## Finding the shear strain between [001] and [110] at which MgTe (zinc blende) reaches a set mean nearest-neighbour distance

Goal: a mean nearest-neighbour distance of 2.776 Å for MgTe (zinc blende), within 0.001 Å, by adjusting the shear strain between [001] and [110]. All runs use PBEsol in the unnamed code. In this workflow I am limited to the settings 0, +2.25, +4.5 and +6.75 %.

I start at 0 %, which gives 2.788 Å. Because the first run, at the end of the range, gave a value that was too high, I could only move in one direction. I chose +4.5 % and obtained 2.776 Å. With that, the target is met and no further runs are needed.